The task: find, among 12 crystals of space group P4/mmm that contain selenium, a crystal whose transverse speed of sound equals 2.76 km/s to within 0.04 km/s. SevenNet-0 calculations in SevenNet 0.13.0 handle one candidate at a time. The mean atomic mass is known beforehand for every candidate, as the table shows.

| candidate | mean atomic mass (u) |
|---|---|
| GePb3Se4 | 126.26 |
| In2TeSe | 109.05 |
| CaCuSe2 | 65.39 |
| SrEuSe2 | 99.38 |
| CaMgSe2 | 55.58 |
| Zn2TeSe | 84.33 |
| Pb2SeS | 131.36 |
| MgZnSe2 | 61.91 |
| Pb2TeSe | 155.24 |
| SnPb3Te3Se | 150.26 |
| SnPb3Se4 | 132.02 |
| CdPbSe2 | 119.39 |

Earlier results on crystals of space group P4/mmm that contain selenium guide the search. In that group, crystals whose mean atomic mass is higher mostly have a lower transverse speed of sound. The search begins with Pb2SeS and obtains 1.66 km/s. Too low, so we turn to a lower mean atomic mass and pick CaMgSe2 (55.58 u). The result is 2.77 km/s. This meets the target 2.76 km/s, so this crystal is the one we look for. The search ends after two runs.